We want the thickness of a film with (110) faces that brings the electron affinity of SiN2 (Pa-3) to 4.405 eV, allowing 0.020 eV either way. Calculations with HSE06 in VASP settle this. We can only run the calculation at 4.7, 6.3, 7.9 and 9.4 Å.

At 7.9 Å, the first run gives 4.463 eV.
We are above the target but do not yet know which way to go, so we also run at 4.7 Å. That gives 4.728 eV.
We moved away from the target with that step, so we turn around and try 9.4 Å. The result there is 4.408 eV.
That is inside the tolerance for a target of 4.405 eV, so we stop after three runs.